At which thickness of a hydrogen-capped film with (111) faces does the minimum direct gap of Si (diamond) reach 1.666 eV, within 0.020 eV? Calculations with PBE in VASP answer this. Calculations can be done at 6.3, 9.5, 12.6 and 15.8 Å and at no other setting.

The first value, obtained at 9.5 Å, is 1.759 eV. This is too high, and one run does not show which way to go, so a second run is made at 6.3 Å. It gives 1.951 eV. The last step went the wrong way, so the next run is at 12.6 Å, on the other side. It gives 1.669 eV. The result lies close enough to 1.666 eV, so the search stops after three runs.